Task: which of 10 crystals that contain nitrogen has a band gap of 2.88 eV, within 0.20 eV? We calculate the band gap with HSE06 in VASP, one candidate at a time. We did not relax the structures with the same method. The relaxation was done before, with r2SCAN. The table below lists the known mean atomic mass of each candidate.

```
candidate      structure  mean atomic mass (u)
Ge2SiN4           P2_1/m                  32.8
LuScAlN3            Imm2                  48.2
Hf3AlN2             Immm                  98.4
Nb2CN               Imm2                  53.0
AlIn5N6             P31m                  57.1
Y2Sc4Al3InN10       C2/m                  34.7
ScInN2              Pmmn                  46.9
ScIn3N4               Pm                  55.7
Si2GeN4           P2_1/m                  26.4
AlGaIn2N4            I-4                  47.8
```

Among crystals that contain nitrogen, the band gap is mostly smaller where the mean atomic mass is higher. This is known from earlier results. We choose candidates with it in mind.

The first candidate is Hf3AlN2. The calculation gives 0.00 eV. Too low. We move to a lower mean atomic mass and choose ScIn3N4, whose mean atomic mass is 55.7 u. The result is 1.69 eV. This falls short. We try ScInN2, with a lower mean atomic mass of 46.9 u. It gives 2.95 eV. So this crystal is the one we wanted. We stop.